To find which of 13 crystals with the rock-salt structure reaches a density of 6.37 g/cm³ to within 0.10 g/cm³, candidates were calculated in turn using PBEsol+D4 as implemented in the unnamed plane-wave code. The candidates are listed below together with their known mean atomic masses.

| candidate | mean atomic mass (u) |
|---|---|
| LaSe | 109 |
| LaS | 85 |
| ZrS | 62 |
| TiC | 30 |
| InTe | 121 |
| KF | 29 |
| MgO | 20 |
| MnS | 43 |
| PbS | 120 |
| BaS | 85 |
| LaP | 85 |
| LaTe | 133 |
| SnSe | 99 |

In earlier results for crystals with the rock-salt structure, the mean atomic mass and the density mostly rise together, and this relation guided which candidate came next.

1. Starting with ZrS, the calculation gives a density of 6.01 g/cm³.
2. Since the value falls short of the target, the next candidate is LaS, whose mean atomic mass is higher at 85 u. Its result is 5.90 g/cm³.
3. The value for LaS departs from the expected trend, and the mean atomic mass is therefore not all that counts. Since the value falls short of the target, the next candidate is SnSe, whose mean atomic mass is higher at 99 u. Its result is 6.40 g/cm³.

This crystal is therefore the one that was sought, and the search ended there.